The task is to find the biaxial strain in its plane at which the mean nearest-neighbour distance of Bi2S3 (single layer) reaches 2.7767 Å, within 0.0010 Å. PBEsol calculations in ABINIT 10.8.3 provide the answer. The available runs cover 0, +1.2, +2.4 and +3.6 % and no settings in between.

The search begins at 0 %, which gives 2.7650 Å. The current result is too low, and stretching a crystal usually moves its atoms apart. The search therefore tries +2.4 % next and obtains 2.7849 Å. From the last two runs, a linear estimate gives about +1.4 %. The closest setting is +1.2 %, and it gives 2.7763 Å. This lies within the tolerance around the target of 2.7767 Å, so the search stops after three runs.